### Search over biaxial strain in the (110) plane for a target density in Sr3ZrTi2O9 (P4/mmm)

At which biaxial strain in the (110) plane does the density of Sr3ZrTi2O9 (P4/mmm) come to 5.152 g/cm³, within 0.010 g/cm³? Calculations with rigid-ion Morse in LAMMPS give the answer. Calculations are available only at the following settings: -1, 0, +1 and +2 %.

The first run, at 0 %, gives 5.081 g/cm³. At this point the result is too low. It is known that stretching a crystal usually lowers its density. The search therefore continues with −1 %, and the value becomes 5.147 g/cm³. This is within the tolerance, so the search stops here.